We sought the strain along [100] under uniaxial stress at which the transverse strain of BaHfGe2Cl (Cc) reaches -0.241 %, within 0.050 %, using r2SCAN calculations in VASP 6.6.1. Runs are available at -2.4, -1.2, +1.2 and +2.4 % and at no other settings.

The initial setting of +2.4 % results in -0.502 %.

The current value is too low. As a crystal that is stretched in one direction usually shrinks across it, the appropriate next setting is +1.2 %, and this yields -0.256 %.

This meets the target within the tolerance, and the search is therefore complete.